**A target effective electron mass among crystals of space group R3m that contain oxygen**

Among 14 crystals of space group R3m that contain oxygen, we seek one with an effective electron mass of 0.8 mₑ, allowing a deviation of 0.1 mₑ. Each candidate is calculated separately with PBE, using Quantum ESPRESSO 7.5. For each candidate, the band gap is already available from earlier calculations and is collected in the table that follows.

| candidate | band gap (eV) |
|---|---|
| KIO3 | 2.54 |
| KClO3 | 5.19 |
| CaTiO3 | 2.48 |
| KLiTa2O6 | 2.70 |
| MgScGaO4 | 3.14 |
| SrHfO2F2 | 4.69 |
| CsNbO3 | 3.27 |
| CsLiTa2O6 | 2.97 |
| SrTiO3 | 2.19 |
| Zn4GeO5 | 0.32 |
| MgTiO3 | 2.32 |
| Zn3Ga2O6 | 0.92 |
| MgAl2O4 | 4.38 |
| KBrO3 | 3.84 |

Earlier results for crystals of space group R3m that contain oxygen show that those with a larger band gap mostly have a larger effective electron mass, and this guided the choice of candidates.

The search begins with CsNbO3, and the calculation gives 1.7 mₑ. Since the value lies above the target, the search moves to a smaller band gap and takes Zn3Ga2O6 (0.92 eV), which yields 0.2 mₑ. Drawing a straight line through the two most recent results places the target near a band gap of 1.86 eV. The nearest remaining candidate is SrTiO3 (2.19 eV), which yields 0.8 mₑ. With this the search ended, since this crystal meets the target of 0.8 mₑ, after three runs in total.